Thickness of a film with (101) faces and the work function of W2B (I4/mcm)

The task is to find the thickness of a film with (101) faces at which the work function of W2B (I4/mcm) reaches 3.991 eV, within 0.008 eV. PBE calculations in SIESTA 5.4.2 provide the answer. The available runs cover 3.6, 5.4, 7.3 and 9.1 Å and no settings in between.

The search begins at 9.1 Å, which gives 4.007 eV.

The search opens at the extreme end of the range, and the result there is too high. That leaves settings on one side only. We run 5.4 Å next and obtain 3.897 eV.

The runs at 5.4 Å and 9.1 Å enclose the target. A run at 7.3 Å, between the two, yields 3.988 eV.

This lies within the tolerance around the target of 3.991 eV, so the search stops after three runs.